A crystal with a volume per atom of 26.358 Å³, within 0.800 Å³, was sought among 12 crystals of space group P-43m. The volume per atom was calculated for one candidate after another with LDA in VASP 6.6.1. Known values of the mean atomic mass for all candidates are listed below.

\begin{tabular}{lr}
\hline
candidate & mean atomic mass (u) \\
\hline
GaAl3N4 & 26 \\
Na2Zn3Te4 & 84 \\
In4BiSb3 & 129 \\
ZnCd3Te4 & 114 \\
Sn3As4 & 94 \\
ZnCd3S4 & 66 \\
Mg4GeBr4 & 54 \\
ZnCd3Se4 & 90 \\
GaIn3P4 & 67 \\
ZnHg3S4 & 99 \\
MgZn3O4 & 36 \\
Li2Zn3Te4 & 80 \\
\hline
\end{tabular}

Earlier results for crystals of space group P-43m show that those with a higher mean atomic mass mostly have a larger volume per atom, and this was used to guide the choice of candidates. The first candidate taken was GaAl3N4, and its volume per atom came out as 10.489 Å³. Too low, so the search moved to a higher mean atomic mass, choosing Sn3As4 at 94 u. It gave 26.393 Å³. After two runs, Sn3As4 was found to meet the target, with 26.393 Å³.